How biaxial strain in the (0001) plane controls the strain normal to the plane of ZnSe (wurtzite)

For ZnSe (wurtzite), the strain normal to the plane depends on biaxial strain in the (0001) plane. Which value gives -0.4 %, within 0.1 %? PBEsol calculations in VASP 6.6.1 decide. Each run must use one of the listed settings. These are -1.5, -0.75, +0.75 and +1.5 %.

The first run, at +1.5 %, gives -0.9 %.

We know that a crystal that is stretched in a plane usually gets thinner across it. The current value is too low. This points to -0.75 % as the next setting. The result is 0.5 %.

By a straight line through the last two points, the target lies at about +0.70 %. The run at +0.75 %, the nearest setting, gives -0.4 %.

It meets the tolerance. In total the search took three runs.